Which of 13 crystals that contain germanium has a maximum zone-centre phonon frequency without LO shift of 859.95 cm⁻¹, within 30.00 cm⁻¹? To find out, the maximum zone-centre phonon frequency without LO shift is calculated for one candidate at a time with PBEsol in VASP. Each candidate's volume per atom is available from earlier calculations, and the table that follows sets these values side by side.

```
candidate,structure,volume per atom (Å³)
Hf5GeN8,F-43m,12.5
InCo2Ge,Heusler,13.3
Ru2Ge3,I4/mmm,14.3
NiRuSiGe,P2_1,12.6
CuAgPdGe,F-43m,14.5
SiGe2,Imm2,21.7
TiSi4GeN8,F-43m,9.0
ZrGeO4,P-4m2,10.6
TiWGe,I4mm,15.2
Li2CdGeO4,C2/m,10.3
GeSn3S4,R3m,23.3
SiGe3O8,C2/m,9.0
Si5GeSn2,P-42m,23.6
```

Earlier results for crystals that contain germanium show that those with a larger volume per atom mostly have a lower maximum zone-centre phonon frequency without LO shift. This trend guides the choice of which candidate to try next.

The search begins with Si5GeSn2, which yields 434.42 cm⁻¹.

That result is too low, so a crystal with a smaller volume per atom comes next: TiWGe, whose volume per atom is 15.2 Å³. It gives 290.41 cm⁻¹.

Contrary to the rule of thumb, TiWGe takes us further from the target. The volume per atom evidently does not decide everything, and we carry on. Since the value lies below the target, we turn to a crystal with a smaller volume per atom, namely SiGe3O8 with 9.0 Å³, and obtain 843.63 cm⁻¹.

With that, the search is over, since this crystal matches the target within the tolerance after three runs.